## A crystal with a set Debye temperature among crystals of space group I4/mmm

Looking among 11 crystals of space group I4/mmm for a Debye temperature of 220.82 K within 20.00 K. Debye temperature is calculated for one candidate at a time, with PET-OMat-S in UPET 0.3.1. Mean nearest-neighbour distance for each candidate, from earlier calculations:

```json
[
  {"candidate": "Sc5In2N7", "mean nearest-neighbour distance (Å)": 2.253},
  {"candidate": "Hf5TiCr2N8", "mean nearest-neighbour distance (Å)": 2.163},
  {"candidate": "Mn3Fe2", "mean nearest-neighbour distance (Å)": 2.425},
  {"candidate": "GdHf2Ge2", "mean nearest-neighbour distance (Å)": 2.762},
  {"candidate": "TiH2", "mean nearest-neighbour distance (Å)": 1.916},
  {"candidate": "BaLi2Se2", "mean nearest-neighbour distance (Å)": 2.757},
  {"candidate": "SrMnPb2", "mean nearest-neighbour distance (Å)": 3.087},
  {"candidate": "InNi2Cu", "mean nearest-neighbour distance (Å)": 2.618},
  {"candidate": "Ba2ZrTe4", "mean nearest-neighbour distance (Å)": 3.016},
  {"candidate": "ZrHf4C5", "mean nearest-neighbour distance (Å)": 2.319},
  {"candidate": "Ti2NiSi6", "mean nearest-neighbour distance (Å)": 2.452}
]
```

Among crystals of space group I4/mmm, a larger mean nearest-neighbour distance has mostly gone with a lower Debye temperature in earlier results. The choice follows this. Mn3Fe2 first: 438.16 K. The result is too high, so GdHf2Ge2 follows, its mean nearest-neighbour distance larger at 2.762 Å. Result 224.15 K. This crystal meets the target of 220.82 K within tolerance. Search ends.